Goal: find the strain along [0001] under uniaxial stress at which the density of CrIn2O6 (P-31m) is 6.207 g/cm³, give or take 0.008 g/cm³. The calculations are done with PBEsol in VASP. Only a fixed set of settings is available for runs, namely -3, -1.5, 0, +1.5 and +3 %.

The first result, at 0 %, is 6.241 g/cm³. Given that stretching a crystal usually lowers its density, and with the last value too high, the search moves on to +1.5 %. That run gives 6.202 g/cm³. That meets the target: at +1.5 % we get 6.202 g/cm³, close enough to 6.207 g/cm³. It took two runs in total.